The task is to tune the strain along [0001] under uniaxial stress for In4Ag3Au (P3m1) until its mean nearest-neighbour distance is 2.8822 Å, give or take 0.0010 Å. Each run is a PBEsol calculation in GPAW 26.7.0. Runs are possible only at 0, +0.8, +1.6 and +2.4 %.

The search begins at 0 %, where the value is 2.8741 Å. The current result is too low. We know that stretching a crystal usually moves its atoms apart. So we move to +1.6 %. The result there is 2.8899 Å. From the last two runs, a linear estimate gives about +0.82 %. The closest setting we can use is +0.8 %. This gives 2.8821 Å. This is within the tolerance. The search ends after three runs.